This search concerns WMoTe3S (P3m1). We want the strain along [1-100] under uniaxial stress at which its density is 7.798 g/cm³, within 0.010 g/cm³. All runs use rVV10 in the unnamed plane-wave code. Only the settings -2.4, -1.2, 0, +1.2 and +2.4 % can be used for the runs.

The search starts at +1.2 %, with a result of 7.849 g/cm³. With +2.4 % we get 7.794 g/cm³. We chose this setting because the last value was too high and stretching a crystal usually lowers its density. This lies within the tolerance. The search took two runs. An interpolation between the runs puts exactly 7.798 g/cm³ at about +2.31 %.